## Locating the wanted shear modulus among crystals of space group Pmn2_1

Task: find which of 8 crystals of space group Pmn2_1 has a shear modulus of 61.7 GPa, within 2.0 GPa. The shear modulus is calculated for one candidate at a time with SevenNet-0+D3(BJ) in SevenNet.

From earlier calculations, the candidates have the following values of mean nearest-neighbour distance:

```
candidate  mean nearest-neighbour distance (Å)
GePbO4                                    1.98
Bi2S2ICl                                  2.77
Sb4Se5S                                   2.69
AlAuSe2                                   2.44
BiSbS2I2                                  2.78
Sb2SeSI2                                  2.77
ZrGeO4                                    1.96
MgZnSe2                                   2.48
```

In earlier results on crystals of space group Pmn2_1, mean nearest-neighbour distances and shear moduli mostly move in opposite directions, a larger mean nearest-neighbour distance going with a lower shear modulus. The search relies on this.

The first candidate is MgZnSe2, with a shear modulus of 18.6 GPa. This is too low, so the next candidate has a smaller mean nearest-neighbour distance: GePbO4, with 1.98 Å. It gives 61.5 GPa. This crystal is the one sought, and the search ends.